Aim of this experiment: find, among 15 point defects in crystals that contain zirconium, one with a substitution energy of 6.2 eV (tolerance 0.3 eV). Method: PBEsol in VASP 6.6.1, one candidate after the other. Previous calculations provide the change in volume per atom of all candidates, and we summarise them in the table that follows.

```
candidate   crystal structure                      defect  change in volume (%)
ZrTiSi4                  F222  Ta-doped, cell of 36 atoms                -1.186
Zr3TaC4                 Pm-3m  Hf-doped, cell of 32 atoms                -0.258
Zr2NbN3                 P-3m1   B-doped, cell of 24 atoms                 1.606
ZrHfS4                 P2_1/m  In-doped, cell of 24 atoms                 1.138
ZrTaC2                   R-3m  Ti-doped, cell of 28 atoms                -0.462
ZrHfC2                   R-3m   N-doped, cell of 28 atoms                -0.434
ZrTiSi2Ge2                 P2  Hf-doped, cell of 24 atoms                -0.368
ZrMo2             cubic Laves   W-doped, cell of 24 atoms                 0.121
ZrTi4N5                  I4/m   O-doped, cell of 30 atoms                 0.293
ZrTiPb2O6                I4mm   F-doped, cell of 30 atoms                 0.930
Zr2TaNbN4                Pmm2  Pb-doped, cell of 32 atoms                 3.035
Zr3CN2                  P-3m1  Sc-doped, cell of 24 atoms                -0.409
Zr2HfCN2                 P3m1  Sn-doped, cell of 24 atoms                 2.008
BaSrZrGeO6              F-43m   K-doped, cell of 40 atoms                -0.405
ZrO2                   rutile  Hf-doped, cell of 24 atoms                -0.397
```

Earlier results for point defects in crystals that contain zirconium show that those with a larger change in volume per atom mostly have a higher substitution energy. This guides the choice of the next candidate.

1. For K-doped BaSrZrGeO6, the first candidate, the substitution energy is 4.3 eV.
2. The value falls short of the target. A candidate with a larger change in volume per atom is O-doped ZrTi4N5 (0.293 %), and its result is -1.6 eV.
3. O-doped ZrTi4N5 does not follow the rule of thumb: its result lies further from the target. This shows that the change in volume per atom is not all that matters. The search continues. We are below the target and go to a larger change in volume per atom: the calculation for Pb-doped Zr2TaNbN4, with a change in volume per atom of 3.035 %, yields 6.4 eV.

That meets the target of 6.2 eV, so the search stops with this crystal.